## Candidates among crystals that contain gallium with a prescribed Debye temperature

Among 13 crystals that contain gallium, a crystal with a Debye temperature of 207.9 K, within 20.0 K, is sought. Calculations with MACE-MPA-0 in MACE 0.3.16 are carried out for one candidate after another. The mean atomic mass of each candidate is already known and is listed below.

\begin{tabular}{lrr}
\hline
candidate & structure & mean atomic mass (u) \\
\hline
ZnAlGaSe4 & I-4 & 68 \\
Mn2GaCo4Si & R-3m & 55 \\
GaRu2 & P6\_3/mmc & 91 \\
La2AlGaO6 & P4/mmm & 47 \\
Zn2GaNi3 & P4/mmm & 63 \\
Mn2AlGaPb2 & P4mm & 103 \\
Y6ScGaN8 & P2/m & 48 \\
GaIn3SbAs3 & Pmm2 & 95 \\
AlGa3Bi3As & Pmm2 & 117 \\
AlGaIn3As2P3 & Pm & 68 \\
NaGa2AgTe4 & I-4 & 98 \\
TiMnGa2 & Pmmm & 61 \\
AlGaBN3 & C222\_1 & 25 \\
\hline
\end{tabular}

For crystals that contain gallium, earlier results indicate that the Debye temperature mostly falls as the mean atomic mass rises. Candidates were therefore chosen on this basis.

1. Mn2GaCo4Si is calculated first. A Debye temperature of 521.1 K is obtained.
2. Since the value is too high, a candidate with a higher mean atomic mass is chosen. GaIn3SbAs3 (95 u) gives 213.1 K.

The target 207.9 K is thereby met, so this crystal was taken as the one looked for.